At which biaxial strain in the (111) plane does the density of Cr2CoO4 (spinel) reach 5.07 g/cm³, within 0.01 g/cm³? I answer this with PET-OMat-S calculations in UPET. For this exercise, runs are possible at -2.25, -1.5, -0.75 and 0 % only.

At 0 %, the first result is 4.93 g/cm³. With the value too low, I look at what we know: stretching a crystal usually lowers its density. This points me to −0.75 %, and that run gives 4.98 g/cm³. I fit a straight line to the last two runs and read off about −2.10 %. The run at −2.25 %, the nearest available setting, gives 5.07 g/cm³. That is within the tolerance, which ends the search.